## Locating a given minimum direct gap among crystals that contain tin

This record addresses the following question: which of 12 crystals that contain tin has a minimum direct gap of 5.186 eV, within 0.100 eV? The minimum direct gap is calculated for one candidate at a time with LDA in SIESTA 5.4.2. All calculations start from structures previously relaxed with r2SCAN. The mean atomic mass of each candidate is already known and is listed below.

| candidate | structure | mean atomic mass (u) |
|---|---|---|
| SnSiO4 | C222_1 | 35.1 |
| Ti3SnPb2O9 | P4/mmm | 54.7 |
| Li2SnF6 | P321 | 27.4 |
| BaSrHfSnO6 | Pmmm | 61.8 |
| ZrSnO4 | Pc | 45.7 |
| Ba2TiSnO6 | P4/mmm | 53.7 |
| Ca2ZrSnO6 | Fm-3m | 38.6 |
| Sc2SnTe4 | I-4m2 | 102.7 |
| Sn2OF2 | P4_2/nmc | 58.3 |
| Zr2SnPbO6 | Pmm2 | 60.4 |
| SnO2 | Pa-3 | 50.2 |
| KScSn2O6 | Amm2 | 41.7 |

The search draws on a tendency seen in earlier results for crystals that contain tin, where those with a higher mean atomic mass mostly have a smaller minimum direct gap.

For Ba2TiSnO6, the first crystal calculated, the minimum direct gap is 1.997 eV. Too low, so the search moves to a lower mean atomic mass. SnSiO4, with 35.1 u, gives 2.947 eV. Since the result is below target, Li2SnF6 is chosen for its lower mean atomic mass of 27.4 u. It gives 5.196 eV. This value lies within the tolerance, which identifies the crystal sought. The search stops after three runs.